For NaLiTa2O6 (R32), the strain along [1-100] under uniaxial stress is sought at which the density equals 6.94 g/cm³ to within 0.01 g/cm³. Each run uses PET-OMat-S in UPET. Calculations are available only at 0, +1.5, +3 and +4.5 %.

At 0 %, the first run yields 6.98 g/cm³. The value so far is too high. Since stretching a crystal usually lowers its density, the next setting is +1.5 %, which gives 6.92 g/cm³. The results for 0 % and +1.5 %, two neighbouring settings, lie on either side of 6.94 g/cm³ and both miss the tolerance. The best available setting is +1.5 %, giving 6.92 g/cm³. By linear interpolation, the target corresponds to approximately +1.0 %.